Our target is a volume per atom of 9.547 Å³ for TiN (P6_3/mmc), with a tolerance of 0.010 Å³. The quantity to vary is the strain along [11-20] under uniaxial stress. Calculations are done with MEAM in LAMMPS. Runs are possible only at the settings -2, -1, 0, +1 and +2 %.

At 0 %, the calculation gives 9.687 Å³. We have a value that is too high. It is known that stretching a crystal usually gives it more volume. That points the search toward −1 %. With −1 % we obtain 9.615 Å³.

We draw a straight line through the last two results. It meets the target near −1.9 %. We run at −2 %, the closest setting, and get 9.543 Å³. This is within the tolerance. The search ends here.

The next table summarizes the runs described so far. They are listed in the order in which they were carried out.

```
strain (%)  volume per atom (Å³)
0                          9.687
−1                         9.615
−2                         9.543
```